My aim in this section is to find the shear strain between [11-20] and [1-100] at which InP (wurtzite) attains a minimum direct gap of 1.321 eV, to within 0.010 eV. The calculations were done with mBJ, using VASP. The geometries come from an earlier relaxation with PBE. Calculations are available only at the following settings: 0, +2.25, +4.5 and +6.75 %.

I started the search at 0 %, where the value comes out as 1.457 eV. I began at one end of the range of settings, and the result there was too high. All remaining candidates lie on the opposite side, so the second run uses +4.5 %. It gives 1.321 eV. This meets the target of 1.321 eV within the tolerance, which concludes the search.